**Which of the point defects in crystals that contain tin has the desired change in volume per atom?**

Calculations with r2SCAN+D3(BJ) in VASP are used to identify which of 10 point defects in crystals that contain tin reaches a change in volume per atom of 1.632 %, within 0.200 %, by taking the candidates one at a time. Each candidate's distance to the site's neighbours is available from earlier calculations, and the table that follows sets these values side by side.

\begin{tabular}{lrrr}
\hline
candidate & crystal structure & defect & mean distance to neighbours (Å) \\
\hline
ZrSn2SeS5 & P3m1 & Bi-doped, cell of 36 atoms & 3.02 \\
Sn2SeS3 & P3m1 & 16.7\% Bi & 2.93 \\
ZrSnSe2S2 & P3m1 & As-doped, cell of 24 atoms & 2.67 \\
HfSnSeS3 & P3m1 & As-doped, cell of 24 atoms & 2.64 \\
SnSe2 & CdI2 type & P-doped, cell of 27 atoms & 2.60 \\
Sn2Se3S & P2/m & Cl-doped, cell of 24 atoms & 2.79 \\
Ge11Sn5 & P3m1 & 20\% Bi & 2.78 \\
SnSeS & Pm & 12.5\% I & 3.03 \\
Hf2SnS6 & P-3m1 & Br-doped, cell of 36 atoms & 2.77 \\
Zr2Sn2SeS7 & P3m1 & In-doped, cell of 36 atoms & 2.62 \\
\hline
\end{tabular}

Earlier results for point defects in crystals that contain tin show that those with a larger distance to the site's neighbours mostly have a larger change in volume per atom as well. This trend guides the choice of which candidate to try next. Our first calculation is for SnSeS with 12.5% I, and it returns a change in volume per atom of 4.308 %. Being above the target, the result points toward a smaller distance to the site's neighbours, so we calculate Cl-doped Sn2Se3S (2.79 Å) and find 0.828 %. Being below the target, the result points toward a larger distance to the site's neighbours, so we calculate Sn2SeS3 with 16.7% Bi (2.93 Å) and find 1.653 %. The target is met by Sn2SeS3 with 16.7% Bi, at 1.653 %. This took three runs.